Using PBE+D4 in CP2K 2026.2, we search for the pressure that gives Mg3ZnO4 (Pm-3m) a volume per atom of 9.04 Å³, within 0.05 Å³. At settings other than 0, 5, 10, 15 and 20 GPa, no runs could be done.

At 0 GPa, the first calculation gives 9.78 Å³.

Up to this point the value was too high. It is known that pressure lowers the volume per atom, so the search moved to 5 GPa and obtained 9.49 Å³.

A linear estimate based on the last two runs points to about 12.8 GPa. We therefore run at 15 GPa, the closest available setting, and obtain 9.01 Å³.

The result lies close enough to 9.04 Å³ to count as a match, and the search stopped here.

The complete set of runs, in the order in which they were made, is shown in the table below.

```
pressure (GPa),volume per atom (Å³)
0,9.78
5,9.49
15,9.01
```